This search looks for the biaxial strain in the (100) plane at which the mean nearest-neighbour distance of Ta3VO10 (Pm) comes to 1.8710 Å, within 0.0020 Å. Each run uses PBEsol in the unnamed plane-wave code. Only the values -1.5, -0.75, 0, +0.75 and +1.5 % can be sampled in the calculations.

The search begins at 0 %, which gives 1.8466 Å. The last value was too low. It is known that stretching a crystal usually moves its atoms apart. This points to +0.75 % as the next setting. The run gave 1.8593 Å. From a straight line through the last two points, the target lies at about +1.44 %. The run at +1.5 % gives 1.8697 Å. The result is within the tolerance, so the search stops. In total we made three runs.